### The formation energy of crystals that contain silicon: a search for a target value

Our question: which of 9 crystals that contain silicon has a formation energy of -0.55 eV/atom, within 0.10 eV/atom? We calculate the formation energy for one candidate at a time, with MACE-MPA-0 in MACE. Earlier calculations give the mean nearest-neighbour distance of each candidate. They are listed below.

```
candidate,mean nearest-neighbour distance (Å)
CaHfSi2 (Amm2),2.6326
HfTaVSi6 (P2),2.5414
Ti3Ir3Si2Ge (P-6),2.5106
HfSi4C5 (I-4),1.9332
TiMoSi4 (Cmme),2.6091
Sc2Ga2SiO8 (C2/m),1.8582
LaCoSi (P4/nmm),2.5729
SiO2 (Pccn),1.6218
FeSiPb (Ima2),2.6085
```

For crystals that contain silicon, past results show a trend. When the mean nearest-neighbour distance is larger, the formation energy is mostly higher as well. We let this guide the search. The first candidate is Sc2Ga2SiO8. Its formation energy comes out at -2.80 eV/atom. With the result below the target, the search moved to TiMoSi4, whose mean nearest-neighbour distance is larger at 2.6091 Å, and obtained -0.47 eV/atom. We have found the crystal we were looking for. The search is over.